I am searching for the share of Te replaced by Sb that brings the lattice parameter a of EuPb3Te4 (Pm-3m) to 6.593 Å, within 0.002 Å. Each run is a SevenNet-0 calculation in SevenNet. Runs are possible at 0, 6.25, 12.5 and 25 % and at no other setting.

At 12.5 % the result is 6.586 Å.

The value is below the target. To find out which way to move, I ran 6.25 %, which gives 6.594 Å. That matches 6.593 Å within tolerance. Done.